At which strain along [010] under uniaxial stress does the minimum direct gap of SiGe2SnO8 (Cmmm) come to 2.624 eV, within 0.007 eV? This is determined by calculations with r2SCAN in VASP 6.6.1. Only -1.6, -0.8, 0, +0.8 and +1.6 % are available as settings for the runs.

At +1.6 %, the first calculation yields 2.550 eV. Setting +0.8 % was chosen next. The first run, at the end of the available range, had given a value below the target, which leaves only settings on one side. The run with +0.8 % gives 2.587 eV. A straight line through the two latest points meets the target near 0.00 %, so 0 % is chosen. Result: 2.624 eV. The search ends here, since the result is close enough to the target. Total: three runs.